Among 11 crystals of space group Cmcm, one with a density of 2.77 g/cm³, within 0.20 g/cm³, is sought. Calculations with PET-OMat-S in UPET 0.3.1 are run one candidate at a time. For each candidate, the known mean atomic mass is shown in the table.

```
candidate  mean atomic mass (u)
NbP                        61.9
Gd3RuO7                    62.3
Fe2Ni                      56.8
CsNaCl2                    56.7
V3AsP2                     48.3
Si3Ge                      39.2
K2PdAs2                    66.9
Na2CuP                     35.1
TiNb2N3                    45.9
GdPd                      131.8
MgAg2                      80.0
```

We choose candidates using a trend in earlier results for crystals of space group Cmcm. In these, the density is mostly higher when the mean atomic mass is higher.

We start with K2PdAs2, which gives 3.79 g/cm³. The result is above the target. The next choice is CsNaCl2, with a lower mean atomic mass of 56.7 u. It gives 2.91 g/cm³. This matches the target of 2.77 g/cm³. The search stops with this crystal.